# Finding the share of Se replaced by Te at which As2Se3 (single layer) reaches a target band gap

For As2Se3 (single layer), the aim is to find the share of Se replaced by Te at which the band gap comes to 0.965 eV, within 0.030 eV, using PBEsol calculations in GPAW. Within this work, runs are possible at 0, 16.7, 50 and 100 % and at no other settings.

Starting at 100 %, the calculation gives 0.738 eV. Because the opening run already used the outermost setting and came out too low, the search could move in one direction only. The next run used 50 %, with the result 0.985 eV. Here the tolerance is met, and the search stops after two runs in total.